At what strain along [001] under uniaxial stress does the minimum direct gap of WMo3S8 (Cm) reach 1.45 eV, within 0.01 eV? We answer this with PBE+D3(BJ) calculations in VASP 6.6.1. Runs are limited to 0, +0.5, +1 and +1.5 %, and no intermediate settings are available.

The initial calculation at 0 % yields 1.53 eV. A value that is too high at the outermost setting leaves only one direction for the search. The next run therefore used +1 %, and the value obtained was 1.45 eV. The target value is thus reached within the tolerance, and the search ends at this point.